The c-axis product of resistivity and mean free path of Au (fcc) depends on the biaxial strain in the (001) plane. Which biaxial strain in the (001) plane gives 8.25 ×10⁻¹⁶ Ω m², within 0.02 ×10⁻¹⁶ Ω m²? LDA calculations in FLEUR are used to find out. Geometries were not relaxed here. They were taken from a relaxation with PBEsol. Runs are available only at -2, -1, +1 and +2 %.

At +2 %, the first run gives 8.50 ×10⁻¹⁶ Ω m². The first run used the setting at the end of the range, and its value was too high. Only settings on one side remain. The next run uses +1 % and gives 8.44 ×10⁻¹⁶ Ω m².

A straight line through the two latest runs meets the target at about -2.2 %. At -2 %, the nearest setting, the run gives 8.18 ×10⁻¹⁶ Ω m². A linear estimate from the last two runs puts the target at about -1.2 %. The next run is at -1 %, the nearest setting. Result: 8.24 ×10⁻¹⁶ Ω m². This meets the target of 8.25 ×10⁻¹⁶ Ω m². No further runs.